We want the share of Se replaced by Cl at which SiSe2 (Ibam) has a lattice parameter b of 9.690 Å, with a tolerance of 0.003 Å. Each run is a SevenNet-l3i5+D3(BJ) calculation in SevenNet. For this question, the set of allowed settings is fixed: 0, 4.17, 6.25 and 25 %.

The first run, at 6.25 %, gives 9.668 Å. This is too low. One run does not show which direction to go, so a second run is made at 0 %. It gives 9.628 Å. The result moved away from the target. So we go to the other side, to 25 %, and get 9.692 Å. The result meets the target of 9.690 Å within the tolerance. The search stops here. Interpolated between the runs, the setting that gives exactly 9.690 Å is about 23.44 %.